# Selecting from crystals of space group R3m by minimum optical phonon frequency

Which of 10 crystals of space group R3m has a minimum optical phonon frequency of 33.31 cm⁻¹, within 2.00 cm⁻¹? We calculate the minimum optical phonon frequency one candidate at a time with PET-MAD-S 1.6 in UPET 0.3.1.

Earlier calculations give the mean nearest-neighbour distance of each candidate:

| candidate | mean nearest-neighbour distance (Å) |
|---|---|
| GaInSbN | 2.1840 |
| BeSnAs2 | 2.3968 |
| Zr2Si3C5 | 1.9441 |
| AlIn4As5 | 2.5807 |
| Si3Ge7 | 2.4127 |
| InSiP | 2.4200 |
| ZrGe2N4 | 1.9694 |
| LiCuHBr | 1.9311 |
| VTlC2 | 1.9718 |
| Al3In2SbAs4 | 2.5074 |

Guided by earlier results, in which crystals of space group R3m with a larger mean nearest-neighbour distance mostly show a lower minimum optical phonon frequency, the search proceeds accordingly.

1. We start with InSiP, whose minimum optical phonon frequency comes out as 49.62 cm⁻¹.
2. Too high. A larger mean nearest-neighbour distance is needed, so AlIn4As5 (mean nearest-neighbour distance 2.5807 Å) is calculated, giving 32.55 cm⁻¹.

With this result, the crystal matching 33.31 cm⁻¹ is found.